Locating the pressure at which WMoO6 (P4/nmm) reached the desired mean nearest-neighbour distance

For WMoO6 (P4/nmm), the aim was to find the pressure at which the mean nearest-neighbour distance came to 1.8206 Å, to within 0.0006 Å. This was done by calculations with PBE, using VASP 6.6.1. Calculations could be performed at 0, 2.5, 5 and 10 GPa, and at these settings alone.

The search began at 2.5 GPa, where the value came out at 1.8186 Å.

Because pressure usually brings the atoms closer together, and the value up to this point was too low, 0 GPa was taken as the next setting. It yielded 1.8203 Å. This result met the target of 1.8206 Å within the tolerance, which ended the search after two runs.